**Searching over the strain along [001] under uniaxial stress for a chosen density of Pb2SeS (P4/mmm)**

Using PBE in GPAW 26.7.0, I searched for the strain along [001] under uniaxial stress at which Pb2SeS (P4/mmm) has a density of 7.72 g/cm³, within 0.01 g/cm³. As for the grid, it covers -2, -1, 0, +1 and +2 % and nothing in between, since no other settings could be run.

At 0 %, the first calculation comes out at 7.65 g/cm³. So far the result is too low, and stretching a crystal usually lowers its density. That points to −1 %, and running it gave 7.71 g/cm³. Close enough: the result is within tolerance, and two runs were needed in total.